The uniaxial stress of LiCl (rock salt) depends on the strain along [001] under uniaxial stress, and the task is to find the setting at which it equals −1.00 GPa within 0.09 GPa. All calculations use PBEsol in VASP. The calculations are possible at the settings -1.6, -0.8, +0.8 and +1.6 % and at no others.

Starting at +0.8 %, the calculation returns 0.42 GPa.

So far the value is too high. Since more stretching needs more tensile stress, the next setting should lie on the side that corrects this, and −0.8 % was chosen. It gave −0.45 GPa.

A straight line through the last two results reaches the target at about −1.81 %. The nearest available setting is −1.6 %, which gives −0.95 GPa.

With this result the target of −1.00 GPa is met within the tolerance, and the search ends.